**Screening crystals of space group Pm-3n for a target volume per atom**

The task is to find, among 10 crystals of space group Pm-3n, a crystal whose volume per atom is 4.4 Å³ within 0.8 Å³. We use PBE in VASP and calculate one candidate after the other. Before starting, here is the mean atomic mass of every candidate:

| candidate | mean atomic mass (u) |
|---|---|
| Zn3Al | 55.8 |
| CdSe | 95.7 |
| Ca3As | 48.8 |
| MoSi3 | 45.1 |
| LiCl | 21.2 |
| SiC | 20.0 |
| P3C | 26.2 |
| Tl | 204.4 |
| Os | 190.2 |
| BeH3 | 3.0 |

We pick candidates with one trend in mind. In earlier results for crystals of space group Pm-3n, a higher mean atomic mass mostly came with a larger volume per atom. The first candidate is P3C, and its volume per atom comes out as 12.9 Å³. That is too high, so the next candidate should have a lower mean atomic mass: BeH3, with 3.0 u. It gives 4.4 Å³. That meets the target of 4.4 Å³ within the tolerance, so this is the crystal we wanted.